Finding a chosen electronic permittivity in one of the crystals that contain yttrium

Search over 10 crystals that contain yttrium. Target electronic permittivity: 9.83 within 0.09. Each candidate is a separate LDA calculation in VASP.

The following table gives the band gap of each candidate. All values come from earlier calculations.

```
candidate         band gap (eV)
YAlO3 (R-3c)                5.1
La2YAlO6 (R-3)              4.3
Cs2NaYF6 (Fm-3m)            7.4
YAlO3 (P3m1)                3.1
Cs2RbYF6 (Fm-3m)            6.3
YScGaN3 (P3m1)              0.7
LaYO3 (P-3m1)               3.6
YClO (P4/nmm)               4.7
YAlO3 (R-3)                 4.7
LaYO3 (P3m1)                4.0
```

For crystals that contain yttrium, earlier results link band gap and electronic permittivity. A larger band gap mostly means a lower electronic permittivity. The next candidate is chosen on that basis. The search starts with La2YAlO6, which gives 4.77. Too low. So the next pick has a smaller band gap. YScGaN3, with 0.7 eV, gives 9.84. The target was 9.83. This crystal meets it. No further candidates are needed.